This search targets a mean nearest-neighbour distance of 2.374 Å (within 0.007 Å) for GaP (zinc blende), varying the share of P replaced by Sb. All runs use PBEsol in the unnamed code. Runs can be performed at 0, 12.5, 50, 87.5 and 100 %, but not at any intermediate setting.

The first calculation, at 50 %, yields 2.459 Å.
The value is above the target. A second run at 0 % is needed to find the direction, and gives 2.355 Å.
A linear estimate from the last two results points to about 9 %, so we run at 12.5 % and obtain 2.373 Å.
This lies within the tolerance, which completes the search.